We want to know at which share of As replaced by P the volume per atom of AlGaIn4As6 (Cm) comes to 24.41 Å³, allowing a deviation of 0.10 Å³. Calculations with PET-OMAD-S in UPET 0.3.1 give the answer. The set of allowed settings is limited to 0, 16.7, 66.7, 83.3 and 100 %.

A first calculation at 83.3 % yields 24.02 Å³. We are below the target, but one run cannot tell us the direction. A second run at 100 % gives 23.59 Å³.

Following a straight line through the last two points, the target should lie near 68 %. So the next run is at 66.7 %, the closest setting, and gives 24.47 Å³. This is within the tolerance, so the search ends after three runs.